For RbNiCl3 (P6_3/mmc), I look for the strain along [0001] under uniaxial stress that brings the volume per atom to 25.87 Å³, with a tolerance of 0.03 Å³. Each run is a PBE calculation in GPAW 26.7.0. The settings at which I am able to carry out runs are -1, 0, +1 and +2 %.

I begin at 0 %, which gives 26.02 Å³. My result is too high at this point. Since stretching a crystal usually gives it more volume, the next setting should be -1 %. It gives 25.86 Å³. With this I have reached 25.87 Å³ within the tolerance, after two runs in all.